Calculations at the PET-MAD-S 1.6+D3(BJ) level in UPET 0.3.1 are used here to find, one by one, which of 11 crystals that contain selenium has a formation energy of -0.6359 eV/atom, within 0.0200 eV/atom. Listed here is volume per atom for the candidates, as found in earlier calculations.

| candidate | structure | volume per atom (Å³) |
|---|---|---|
| WSe2 | P6_3/mmc | 20.82 |
| Zn7Se2S5 | I-4m2 | 20.12 |
| Bi2TeSeS | C2/m | 29.63 |
| Bi4Te3SeS2 | Cm | 30.55 |
| CdPbSe2 | P3m1 | 33.28 |
| Ga4SeS3 | P3m1 | 22.11 |
| In3SbSe4S2 | Cm | 25.30 |
| SnSeS | C2/m | 24.63 |
| GeSn2Se3S3 | P31m | 23.45 |
| Bi2TeSe2 | R-3m | 30.70 |
| Sn2Se3S | Pm | 25.29 |

Guiding the choice is a rule from earlier results for crystals that contain selenium: a larger volume per atom mostly comes with a higher formation energy. The first candidate is CdPbSe2, with a formation energy of -0.5562 eV/atom. Since the result is above the target, Bi2TeSe2 is chosen next for its smaller volume per atom of 30.70 Å³. Its result is -0.3659 eV/atom. The result for Bi2TeSe2 moved away from the target, against the rule of thumb, so volume per atom is not all that counts. The search goes on. Since the result is too high, SnSeS is chosen next for its smaller volume per atom of 24.63 Å³, and it gives -0.5113 eV/atom. Too high. Next is WSe2, whose volume per atom of 20.82 Å³ is smaller, with a result of -0.6268 eV/atom. That matches -0.6359 eV/atom closely enough, so the search stops after four runs.